**Which biaxial strain in the (010) plane puts the mean nearest-neighbour distance of NbW3Se8 (Pmm2) where we want it**

The question is at which biaxial strain in the (010) plane the mean nearest-neighbour distance of NbW3Se8 (Pmm2) reaches 2.520 Å, within 0.001 Å. I answered it with LDA calculations in SIESTA 5.4.2. For this one, runs can be done at -3, -2, -1 and 0 % and nowhere in between.

A first calculation at 0 % comes out at 2.535 Å. The value so far is too high. Since stretching a crystal usually moves its atoms apart, the next setting to try is -1 %, and that gives 2.529 Å. We moved toward the target but didn't reach it, so I continued to -2 %, which gives 2.525 Å. A straight line through the last two runs reaches the target at about -3.2 %. The nearest available setting is -3 %, which gives 2.520 Å. That is within the tolerance, so the search stops here.